A target formation energy among crystals of space group Cmmm

The workflow calculates the formation energy of 14 crystals of space group Cmmm, one at a time. It stops when a result lies within 0.1000 eV/atom of 0.4297 eV/atom. The calculations use HSE06 in the unnamed code. Earlier calculations provide the starting data. The table lists the volume per atom for each candidate.

| candidate | volume per atom (Å³) |
|---|---|
| Sb4TeSO4 | 17.20 |
| TaNbAl10Pt4 | 15.24 |
| Ba3Co | 48.25 |
| LaWO4 | 14.34 |
| Co2IrSn3 | 17.54 |
| Al7Cu | 15.71 |
| LuWO4 | 12.54 |
| HfTaMo4 | 16.63 |
| HfTi2N | 14.76 |
| Al6CoRh2Ru3 | 12.84 |
| Al3Rh5 | 13.37 |
| Ba3Cu | 56.82 |
| CoIr2Sn3 | 18.63 |
| TaWMo4 | 15.84 |

Among crystals of space group Cmmm, a larger volume per atom mostly goes with a higher formation energy. The search uses this to choose the next candidate.

The search starts with LaWO4. The result is -2.4829 eV/atom.

The result lies below the target. The search moves to a larger volume per atom. The next candidate is Ba3Co, with 48.25 Å³. It yields 0.4779 eV/atom.

The target of 0.4297 eV/atom is met by this crystal. The search stops after two runs.